We looked for a crystal among 12 crystals that contain aluminium whose volume per atom is 24.640 Å³, within 0.500 Å³, calculating one candidate at a time using PBE in the unnamed plane-wave code.

For each candidate the mean atomic mass is already known. It is listed here.

```json
[
  {"candidate": "ScAlCu2O4 (P-3m1)", "mean atomic mass (u)": 32.88},
  {"candidate": "YScAl2O6 (R32)", "mean atomic mass (u)": 28.38},
  {"candidate": "AlInCu2O4 (P-3m1)", "mean atomic mass (u)": 41.61},
  {"candidate": "AlGa4P5 (Imm2)", "mean atomic mass (u)": 46.07},
  {"candidate": "ScZr3Al12 (P4mm)", "mean atomic mass (u)": 40.15},
  {"candidate": "Cr4AlCuS8 (F-43m)", "mean atomic mass (u)": 39.64},
  {"candidate": "AlGa2AsN2 (P3m1)", "mean atomic mass (u)": 44.89},
  {"candidate": "Al5Co3Ni2 (Cmmm)", "mean atomic mass (u)": 42.91},
  {"candidate": "Al3Ga4InAs8 (P3m1)", "mean atomic mass (u)": 67.13},
  {"candidate": "Al3SbAs2 (P3m1)", "mean atomic mass (u)": 58.76},
  {"candidate": "LaAl3Pt (I4mm)", "mean atomic mass (u)": 82.99},
  {"candidate": "AlRu4Ge3 (Im-3m)", "mean atomic mass (u)": 81.14}
]
```

Earlier data on crystals that contain aluminium point the way here. Those with a higher mean atomic mass mostly show a larger volume per atom.

A first calculation for Cr4AlCuS8 yields a volume per atom of 17.665 Å³. Too low, so we looked for a higher mean atomic mass. The choice is Al3Ga4InAs8, whose mean atomic mass is 67.13 u, and the result is 24.293 Å³. The search is finished: this is the crystal that was sought, found after two runs.